**Picking a crystal by its band gap among crystals that contain selenium**

Which of these 13 crystals that contain selenium has a band gap of 3.2 eV, within 0.1 eV? We'll check them one by one, using GLLB-SC in GPAW 26.7.0. One thing to know: the crystal structures came from an earlier relaxation with PBE. We don't have to calculate the mean atomic mass. It's already known for every candidate:

| candidate | mean atomic mass (u) |
|---|---|
| Zn6Te2Se3S (P3m1) | 76.4 |
| Pb3TeSe2 (C2/c) | 151.2 |
| MgSn4Se2S3 (Cm) | 75.3 |
| Mg3Te2Se (P3m1) | 67.8 |
| CdSeO4 (Cmcm) | 42.6 |
| ZnCd3SeS3 (P3m1) | 72.2 |
| MgCdSe2 (P6_3mc) | 73.7 |
| Cd2TeSe (P-4m2) | 107.8 |
| ZrSe2 (I-42d) | 83.1 |
| Si2SeS3 (C2) | 38.6 |
| Be3CdHgSe5 (Imm2) | 73.5 |
| MgHgGeSe4 (I-4) | 87.6 |
| Ca2TeSe (R-3m) | 71.7 |

Here is a useful trend. Among crystals that contain selenium, when the mean atomic mass is higher, the band gap is mostly smaller. Earlier results show this. We follow it.

Let's begin with Be3CdHgSe5. We get 2.1 eV. Too low. So next we want a lower mean atomic mass. That's CdSeO4, at 42.6 u. It gives 3.9 eV. From the last two points, a straight line gives a mean atomic mass of roughly 54.6 u. Mg3Te2Se is closest among the rest, at 67.8 u. We get 3.8 eV. Above target. Next is ZnCd3SeS3, whose mean atomic mass is higher, at 72.2 u. We get 2.2 eV. The value is too low, so we move to a lower mean atomic mass. We take Ca2TeSe (71.7 u) and get 3.2 eV. So this is the crystal we were looking for.